Finding the biaxial strain in the (111) plane at which BeO (zinc blende) reaches a set in-plane stress

For BeO (zinc blende) I look for the biaxial strain in the (111) plane that brings the in-plane stress to -3.69 GPa, give or take 0.80 GPa, using PET-OMat-S in UPET. Runs are possible at -1.6, -0.8, +0.8 and +1.6 % only, so I have to work with those points.

The first setting I try is +0.8 %. Result: 4.13 GPa. The last result is too high, and more stretching needs more tensile stress. I therefore chose -1.6 % as the next setting. Result: -8.50 GPa. A straight line through the last two runs reaches the target at about -0.69 %. The nearest available setting is -0.8 %, which gives -4.08 GPa. That is within the tolerance. At -0.8 % the value is -4.08 GPa, reached after three runs.